**The share of Cu replaced by Au that gives NiCu3 (R-3m) a chosen volume per atom**

The target is a volume per atom of 15.18 Å³ for NiCu3 (R-3m), with a tolerance of 0.20 Å³. The setting varied is the share of Cu replaced by Au. Each run uses LDA in the unnamed plane-wave code. The set of possible settings was limited to 0, 33.3, 50, 83.3 and 100 %.

At 83.3 %, the calculation yields 14.43 Å³. This undershoots the target. To learn which way to move, we try 50 %. The result is 12.87 Å³. The last two runs suggest, on a straight line, a setting of about 99 %. The closest available choice is 100 %, which gives 15.08 Å³. This is close enough to the target value of 15.18 Å³. The search therefore ends.